The aim is to identify, among 13 films that contain tin, a crystal whose ionisation energy is 4.9 eV to within 0.1 eV. Candidates are calculated one after another with r2SCAN using GPAW 26.7.0.

The table below lists, for each candidate, the band gap obtained in earlier calculations.

| candidate | crystal structure | film | band gap (eV) |
|---|---|---|---|
| SnSiO4(010) | P2_12_12 | 7.4 Å | 2.29 |
| Si4GeSn(010) | Imm2 | 6.0 Å, H-capped | 1.19 |
| Si2Ge2SnC(11-20) | P3m1 | 7.6 Å | 0.16 |
| Si2SnN4(010) | P2_1/m | 6.1 Å | 0.98 |
| SnPbTeSe(100) | P4/nmm | 8.8 Å | 0.77 |
| KSnAs(10-10) | P6_3mc | 3.6 Å | 0.70 |
| Si5Sn(010) | Imm2 | 17.8 Å, H-capped | 0.72 |
| Sn3TeSe2(11-20) | P-3m1 | 8.7 Å | 0.92 |
| HfSnS4(110) | Imma | 5.2 Å | 1.56 |
| SiGeSn2(11-20) | P3m1 | 8.4 Å, H-capped | 1.17 |
| PbSnS2(010) | Amm2 | 10.3 Å | 1.18 |
| SnS2(001) | Fd-3m | 10.5 Å | 1.22 |
| ZnSn2O3(100) | C2/m | 8.9 Å | 2.20 |

The search draws on a tendency seen in earlier results for films that contain tin, where those with a larger band gap mostly also have a higher ionisation energy.

The first candidate is SiGeSn2(11-20), with an ionisation energy of 4.7 eV.

This result is too low. A crystal with a larger band gap is therefore next. This is SnS2(001), with a band gap of 1.22 eV. It gives 6.2 eV.

As the result exceeds the target, the next candidate should have a smaller band gap. PbSnS2(010), with 1.18 eV, yields 5.0 eV.

The result is close enough to 4.9 eV, so this is the crystal that was looked for. The search took three runs.